Question: which of these 14 crystals that contain hafnium reaches a formation energy of -3.04 eV/atom, within 0.10 eV/atom? We answer it with PBEsol in Quantum ESPRESSO 7.5, one candidate per run. Each candidate has a known mean atomic mass. You find it in the following table.

```
candidate           mean atomic mass (u)
HfInPd2 (Heusler)                    127
HfNbAlC (P-6m2)                       78
Hf2TiGeO8 (P-42m)                     50
Zr2Hf2CN3 (C2/m)                      74
ZrHf4S10 (C2/m)                       75
HfAu (CsCl type)                     188
HfTiPb2O6 (Fm-3m)                     74
Hf3Ti3CN5 (P2/m)                      63
BaMgHfTiO6 (F-43m)                    48
HfTi2C3 (I4/mmm)                      52
LiHf2AlO6 (P4/mmm)                    49
Hf2Ti2ZnAu (Cm)                      119
Zr4HfO10 (R-3m)                       47
HfTi3O8 (P-4m2)                       38
```

This rule holds for crystals that contain hafnium in earlier results: if the mean atomic mass is higher, the formation energy is mostly higher too. It guides the search.

Candidate 1 is HfNbAlC. We get a formation energy of -0.65 eV/atom. The result is too high. Next comes a crystal with a lower mean atomic mass. We take HfTi3O8 (38 u) and get -3.15 eV/atom. From the last two points, a straight line suggests a mean atomic mass near 40 u. We take Zr4HfO10, which has 47 u. The result is -3.52 eV/atom. For Zr4HfO10, the value went the wrong way. The rule of thumb does not hold here. The mean atomic mass is not the only factor. The search goes on. Since the value is too low, the search turns to a higher mean atomic mass, choosing Hf3Ti3CN5 (63 u). It gives -1.78 eV/atom. The result is too high, so we go to a lower mean atomic mass. The next candidate is BaMgHfTiO6 (mean atomic mass 48 u). We get -2.98 eV/atom. This is the crystal we were looking for.